The task is to find, among 11 crystals of space group P1, a crystal whose volume per atom is 17.31 Å³ within 0.70 Å³. The calculations use PET-OMAD-S in UPET 0.3.1. They are done one candidate at a time. For each candidate, the mean atomic mass is already known:

\begin{tabular}{lr}
\hline
candidate & mean atomic mass (u) \\
\hline
HfSiGe2N4O2 & 43.99 \\
HfTa2Nb2C5 & 78.63 \\
Cu3AgGe2S6 & 53.01 \\
Ga7Sb3As3P & 79.22 \\
Mg2AsP7 & 34.04 \\
ZrHf3Se8 & 104.87 \\
Mg4Te2SeS & 57.93 \\
GePbBi2Te5 & 148.42 \\
ZnHg2SeS2 & 101.61 \\
Nb8As7P & 81.17 \\
ZrHf2Si3N8 & 46.04 \\
\hline
\end{tabular}

Earlier results on crystals of space group P1 help here. Where the mean atomic mass is higher, the volume per atom is mostly larger. The next candidate is chosen on this basis.

The search begins with ZrHf3Se8, which gives 22.20 Å³.

Above the target, so we move to a lower mean atomic mass. Nb8As7P (81.17 u) yields 17.00 Å³.

That crystal meets the target of 17.31 Å³. The search ends after two runs.